### Mean nearest-neighbour distance across crystals of space group P4/mmm: looking for a match to the target

The goal here is to find, among 12 crystals of space group P4/mmm, one with a mean nearest-neighbour distance of 3.370 Å, within 0.050 Å. Candidates were calculated one after another with PET-OMat-S in UPET 0.3.1. For each candidate the mean atomic mass is already known. It is listed here.

```
candidate    mean atomic mass (u)
Mn3FeNi4                    56.93
Ti2PtRh                     98.43
Mn3Ga4Ni9                   60.75
In4AgAu                    127.35
LiAl                        16.96
RbTlSn2I6                  128.87
WMo3                       117.92
Ge2SeS                      64.07
La6AlSn                    122.39
ZrTi3Nb2N6                  42.06
Fe2Ni2Ir5Si                121.83
Re2MoO9                     51.03
```

Earlier data on crystals of space group P4/mmm point the way here. Those with a higher mean atomic mass mostly show a larger mean nearest-neighbour distance.

1. A first calculation for Re2MoO9 yields a mean nearest-neighbour distance of 1.891 Å.
2. Since the value is too low, the next candidate should have a higher mean atomic mass. That is RbTlSn2I6, at 128.87 u, and it yields 3.372 Å.

The search is finished: this is the crystal that was sought, found after two runs.